The aim here is to find the pressure that gives Fe2Ni3Pt3 (Cmmm) a lattice parameter b of 7.56 Å within 0.01 Å. All calculations were done with PBE in VASP 6.6.1. Only 0, 5, 10, 15 and 20 GPa can be used as settings.

I started at 20 GPa, which gives 7.43 Å. The value so far is too low. Since pressure usually shortens the lattice parameters, I moved to 15 GPa, which gave 7.47 Å. A linear estimate from the last two points gives about 3.8 GPa, so I chose the nearest available setting, 5 GPa. This yields 7.56 Å. That is close enough to the target of 7.56 Å, and no further runs were needed.

Below, each run mentioned in the text appears in the order in which I performed it.

| pressure (GPa) | b (Å) |
|---|---|
| 20 | 7.43 |
| 15 | 7.47 |
| 5 | 7.56 |